At which biaxial strain in the (001) plane does the Fermi velocity of ZrN (rock salt) come to 10.441 ×10⁵ m/s, within 0.008 ×10⁵ m/s? This is answered by PBEsol calculations carried out in the unnamed plane-wave code. The settings available for runs are limited to -3, -2, -1 and 0 %.

At -1 %, a value of 10.425 ×10⁵ m/s is obtained.

This is too low, and the direction is not yet known, so a second run is made at 0 %. It gives 10.377 ×10⁵ m/s.

Since the result moved away from the target, -3 % on the other side is taken next, with the result 10.528 ×10⁵ m/s.

As the target is bracketed by -3 % and -1 %, the intermediate setting -2 % is taken. It gives 10.466 ×10⁵ m/s.

The search ends without a match. The results for -2 % and -1 %, which are adjacent settings, bracket 10.441 ×10⁵ m/s, yet both fall outside the tolerance. -1 % comes closest, at 10.425 ×10⁵ m/s. Linear interpolation places the target at roughly -1.4 %.

Listed below are all of the runs mentioned, in the order in which they were performed.

```
strain (%)	mean Fermi velocity (×10⁵ m/s)
-1	10.425
0	10.377
-3	10.528
-2	10.466
```